We look among 13 crystals that contain aluminium for one with a maximum zone-centre phonon frequency without LO shift of 836.51 cm⁻¹, within 20.00 cm⁻¹. The maximum zone-centre phonon frequency without LO shift is calculated with PET-OMAD-S in UPET, one candidate after another.

Earlier calculations provide the volume per atom of every candidate. These values are collected in the following table.

```
candidate	volume per atom (Å³)
AlGa5As6 (Cm)	22.76
AlIn2N3 (P-3m1)	11.12
Ga3AlAs4 (Pmm2)	22.78
Al4SbAs2P (P-42m)	23.68
AlGa4In3N8 (Pm)	12.76
AlN (R3m)	10.49
YAlGa2N4 (P3m1)	12.65
Al4AsP3 (R3m)	21.04
AlN (P4_2/mnm)	10.90
Al2In3As4N (R3m)	23.35
Al2GaSb2As (I-4m2)	26.74
Al3AsP2 (Pmn2_1)	21.23
AlIn4As5 (I-4m2)	27.10
```

To guide the choice, we rely on earlier results for crystals that contain aluminium: in these, a larger volume per atom is mostly found together with a lower maximum zone-centre phonon frequency without LO shift.

The first candidate is Al4AsP3. Its maximum zone-centre phonon frequency without LO shift is 449.62 cm⁻¹. We are below the target, so a crystal with a smaller volume per atom comes next. For AlN (R3m), with 10.49 Å³, the value is 836.06 cm⁻¹. This is close enough to the target of 836.51 cm⁻¹, so this is the crystal we set out to find.